Screening crystals that contain indium for a target volume per atom

Among 11 crystals that contain indium, we search for one with a volume per atom of 11.2 Å³, within 0.5 Å³. Candidates are calculated one at a time with PBEsol in VASP.

Known values of the mean atomic mass for the candidates:

```json
[
  {"candidate": "AlIn2SbP2 (P-3m1)", "mean atomic mass (u)": 73},
  {"candidate": "AlGaIn2Sb4 (Pmm2)", "mean atomic mass (u)": 102},
  {"candidate": "Li2YInO4 (I-4m2)", "mean atomic mass (u)": 35},
  {"candidate": "Sc2AlIn2N5 (Cm)", "mean atomic mass (u)": 42},
  {"candidate": "SrIn2Pt (Cmcm)", "mean atomic mass (u)": 128},
  {"candidate": "Al5In2P7 (I-4m2)", "mean atomic mass (u)": 42},
  {"candidate": "InAg (Imma)", "mean atomic mass (u)": 111},
  {"candidate": "In2Au (antifluorite)", "mean atomic mass (u)": 142},
  {"candidate": "In2Ag2Au3Sn3 (C2/m)", "mean atomic mass (u)": 139},
  {"candidate": "Al3In2As3N2 (R3m)", "mean atomic mass (u)": 56},
  {"candidate": "Mg2Zn4GaIn3O12 (Pm)", "mean atomic mass (u)": 42}
]
```

In crystals that contain indium, earlier results link a higher mean atomic mass mostly to a larger volume per atom. This trend guides which candidate comes next.

The volume per atom of In2Au, the first candidate, comes out as 23.3 Å³. To lower the result, Al3In2As3N2 is chosen for its lower mean atomic mass of 56 u. It gives 19.4 Å³. The result is too high. Next is Li2YInO4, whose mean atomic mass is lower (35 u), giving 11.5 Å³. This crystal satisfies the target within tolerance and is the one sought.